Effective electron mass of crystals that contain indium: locating a target value

Which of the 15 crystals that contain indium has an effective electron mass of 0.813 mₑ, within 0.030 mₑ, is found by calculating candidates in turn with vdW-DF-C09 in SIESTA. The geometries come from an earlier relaxation with PBEsol.

From earlier calculations, the band gap of every candidate is known. The values are:

```
candidate           band gap (eV)
GaInO3 (Cm)                   1.4
Ga5In3N8 (Pm)                 0.8
La2ScInO6 (P2_1/c)            4.3
AlInP2 (P-4m2)                1.5
Al2GaIn3N6 (P3m1)             0.7
ScInN2 (R3m)                  1.4
Li3InH8N4 (I-4)               1.3
ScAlInN3 (C2/c)               2.0
Na2ScInF6 (Fm-3m)             2.6
ScAl3In2N6 (P3m1)             0.9
AlIn3As2P2 (Cm)               0.7
ScAlInN3 (Cm)                 2.1
AlInAs2 (Pmc2_1)              0.9
ScAlInN3 (C2/m)               1.9
Sc3In2N5 (R-3m)               0.6
```

Within crystals that contain indium, earlier results show that candidates with a larger band gap mostly have a larger effective electron mass. The next candidate is chosen accordingly.

We start with Ga5In3N8. The result is 0.096 mₑ.

Too low, so a larger band gap is chosen: Na2ScInF6, at 2.6 eV. Result: 0.800 mₑ.

This crystal meets the target 0.813 mₑ within the tolerance, so it is the one sought. The search ends after two runs.